Which of 16 crystals of space group P1 has an effective electron mass of 1.46 mₑ, within 0.04 mₑ? The effective electron mass is calculated with r2SCAN+D3(BJ) in VASP 6.6.1, one candidate at a time.

For every candidate, the band gap is already available from previous calculations and is listed below.

```json
[
  {"candidate": "In4SeS3", "band gap (eV)": 1.5},
  {"candidate": "P8Se11S", "band gap (eV)": 2.0},
  {"candidate": "P8TeSe11", "band gap (eV)": 1.8},
  {"candidate": "Se5S", "band gap (eV)": 1.3},
  {"candidate": "In4Se3S", "band gap (eV)": 1.4},
  {"candidate": "BiSb5Te3Se4S2", "band gap (eV)": 0.7},
  {"candidate": "H2SO3", "band gap (eV)": 5.9},
  {"candidate": "GeSn3Se4S4", "band gap (eV)": 1.9},
  {"candidate": "H2SeO3", "band gap (eV)": 4.8},
  {"candidate": "TeH2O3", "band gap (eV)": 3.9},
  {"candidate": "SiSbTe2S", "band gap (eV)": 0.9},
  {"candidate": "Bi3Sb3Te3Se4S2", "band gap (eV)": 0.8},
  {"candidate": "Be4I5Br3", "band gap (eV)": 4.7},
  {"candidate": "ZrSn3Se3S5", "band gap (eV)": 0.8},
  {"candidate": "Ge3SnSe4S4", "band gap (eV)": 1.8},
  {"candidate": "AlIn2Se3", "band gap (eV)": 1.4}
]
```

In earlier results for crystals of space group P1, band gaps and effective electron masses mostly rise together: a larger band gap, a larger effective electron mass. The selection follows this trend.

We start with P8TeSe11 and obtain 1.03 mₑ.

Since that is too low, Be4I5Br3, with a larger band gap of 4.7 eV, is next. Result: 0.87 mₑ.

The result for Be4I5Br3 moved away from the target, against the rule of thumb, so the band gap is not all that matters. Since that is too low, H2SO3, with a larger band gap of 5.9 eV, is next. Result: 1.45 mₑ.

It meets the target 1.46 mₑ, and the search ends with this crystal.